For TiW (Cmmm), we look for the strain along [010] under uniaxial stress at which the uniaxial stress comes to 5.35 GPa, within 0.70 GPa. Each run is a calculation with PBE in GPAW 26.7.0. Calculations are available only at the following settings: -3, -1.5, +1.5 and +3 %.

We start at -1.5 % and obtain -3.57 GPa.

The value so far is too low. Since more stretching needs more tensile stress, the next setting should lie on the side this indicates, so we try +1.5 %. It gives 3.23 GPa.

Taking the last two runs and joining them with a straight line, we expect the target at roughly +2.4 %. The closest available setting, +3 %, gives 5.73 GPa.

With this, the target of 5.35 GPa is met within the tolerance, and the search is complete.